## Screening crystals that contain oxygen for a target density

Among 9 crystals that contain oxygen, we look for a density of 4.45 g/cm³, allowing 0.10 g/cm³. Candidates are calculated one after another with PBE in VASP 6.6.1.

The table below gives the known mean atomic mass of every candidate.

| candidate | mean atomic mass (u) |
|---|---|
| ZnBe2SO3 (P1) | 23 |
| CeHf2O6 (P-3m1) | 66 |
| La3YO6 (Pm) | 60 |
| MgO (I4mm) | 20 |
| MgTl2O2 (I4/mmm) | 93 |
| ZnO5 (F-43m) | 24 |
| Al2O (P4/mmm) | 23 |
| AlCd2O (P4/mmm) | 67 |
| La2O (P3m1) | 98 |

We are guided by a trend from earlier results for crystals that contain oxygen: a higher mean atomic mass mostly comes with a higher density.

The first result, for ZnBe2SO3, is 2.79 g/cm³. Since the value falls short, we try La3YO6, whose mean atomic mass is higher at 60 u. It gives 6.28 g/cm³. To bring the value down, the search moves to a lower mean atomic mass and takes ZnO5 (24 u), which gives 4.47 g/cm³. This crystal is the one we were looking for, and the search ends here after three runs.